We want to find the pressure that brings the density of Ba2NbInO6 (P4/mmm) to 6.83 g/cm³, within 0.01 g/cm³. The density is calculated with r2SCAN, using VASP. Only the settings 0, 1.5, 3 and 4.5 GPa can be used for the calculations.

At 0 GPa, the first calculation gives 6.64 g/cm³. With the result too low, the choice of the next setting follows from the fact that pressure raises the density. Running 3 GPa gives 6.76 g/cm³.

A linear estimate from the last two runs puts the target at about 4.8 GPa. We run the nearest available setting, 4.5 GPa, and get 6.83 g/cm³. With this result inside the tolerance, the search for 6.83 g/cm³ is complete after three runs.